Which thickness of a film with (110) faces gives Mg3BN3 (P4/mmm) a minimum direct gap of 1.44 eV within 0.03 eV? Runs with SCAN+rVV10 in VASP answer this. Before these calculations, all structures were relaxed with HSE06. Only the settings 4.4, 6.5, 8.7 and 10.9 Å are available for runs.

First run at 8.7 Å gives 1.29 eV. Too low, direction unknown from one run. Second run at 10.9 Å gives 1.15 eV. Wrong direction. Next 6.5 Å, on the other side: 1.46 eV. The search is complete after three runs, as this result lies within tolerance.